Screening films that contain aluminium for a chosen electron affinity

Which of 12 films that contain aluminium has an electron affinity of 2.99 eV, within 0.05 eV? The electron affinity is calculated with PBE+D3(BJ) in VASP 6.6.1, one candidate at a time. Before these calculations, all structures had been relaxed with PBEsol.

Earlier calculations supply the following values of band gap:

```
candidate        crystal structure    film  band gap (eV)
Al3GaInAs5(100)               Imm2   8.1 Å            0.9
Al2O3(0001)                   R-3c   6.5 Å            5.1
AlGa2As3(11-20)               P3m1  10.1 Å            0.7
Al2GaP3(010)                  Imm2  11.6 Å            1.3
Al2In2PN3(010)                  Cm   8.8 Å            0.9
Al2BSbAs2(100)                Imm2   3.9 Å            1.6
NaLiAl2Se4(110)             C222_1  13.2 Å            2.4
Na3AlP2(001)                  Ibam   6.7 Å            1.0
AlInAsP(11-20)                P3m1   6.1 Å            1.1
GaAlSb2(11-20)                 R3m   4.3 Å            1.2
AlIn2As3(100)                 Imm2   8.4 Å            1.2
Al4N3F3(100)                    C2  16.2 Å            1.7
```

For films that contain aluminium, earlier results link a larger band gap to lower values of electron affinity in most cases, which guides the choice of candidate.

The first result, for Al2BSbAs2(100), is 3.80 eV. This is above the target. A candidate with a larger band gap should help, and NaLiAl2Se4(110) has one, at 2.4 eV. Its result is 3.02 eV. This crystal is the one looked for, found after two runs.